The pressure is varied until the static permittivity of HfSnO4 (Cmmm) equals 16.80 to within 0.07. Each run is a calculation with PBEsol in VASP 6.6.1. Calculations are available only at the following settings: 0, 2.5, 5 and 7.5 GPa.

Starting at 5 GPa, the value obtained is 16.28. The result lies below the target. To establish which way the value moves, a further run is made at 2.5 GPa. It yields 16.58.

On a linear estimate from the last two runs, the target lies near 0.7 GPa. The closest setting available is 0 GPa, and the result there is 16.95. For the neighbouring settings 0 GPa and 2.5 GPa, the calculated values enclose the target of 16.80. Neither is within the tolerance, so the search closes without a result. The closest value, 16.95, belongs to 0 GPa, and a linear estimate places the target near 1.0 GPa.